The aim is to find the biaxial strain in the (001) plane at which the density of KNiPS4 (P4_2/mnm) comes to 2.257 g/cm³, within 0.004 g/cm³. Calculations with PBEsol in VASP 6.6.1 are used for this. The runs are restricted to the settings 0, +1, +2 and +3 %. Intermediate values cannot be computed.

A first run is made at 0 %. It gives 2.339 g/cm³. As stretching a crystal usually lowers its density, and the present result is too high, the setting +1 % lies on the appropriate side. Its run gives 2.310 g/cm³. Drawing a straight line through the last two results places the target at about +2.8 %. The run is made at +3 %, the nearest setting, and gives 2.258 g/cm³. The target is 2.257 g/cm³, and this result falls within the tolerance. The search ends after three runs.